At which strain along [010] under uniaxial stress does the density of Co7Cu3 (Amm2) reach 9.443 g/cm³, within 0.008 g/cm³? This is answered by calculations with PBEsol in the unnamed code. The possible settings for a run are limited to -2, -1, 0, +1 and +2 %, so the answer has to be found among these values.

Starting at 0 %, the result is 9.408 g/cm³. The present result is too low, and stretching a crystal usually lowers its density. This points to -1 % as the next setting. There the value comes out at 9.447 g/cm³. This value satisfies the tolerance, so the protocol stops at this point. For reference, interpolating between the runs gives about -0.90 % as the setting for exactly 9.443 g/cm³.